In search of the right shear strain between [001] and [110]: the band gap of C (diamond)

The aim here is to find the shear strain between [001] and [110] at which C (diamond) attains a band gap of 6.076 eV, to within 0.006 eV. The answer comes from calculations with HISS, run in the unnamed plane-wave code. Calculations are available only at the following settings: 0, +1.12, +2.25 and +3.38 %.

At 0 %, the starting point, the calculation returns 6.102 eV.

With the extreme setting of the first run giving too high a result, every remaining candidate lay on a single side of it. Of these, +1.12 % was tried next, and the calculation returned 6.078 eV. The value is acceptably close to 6.076 eV, and no further runs are required.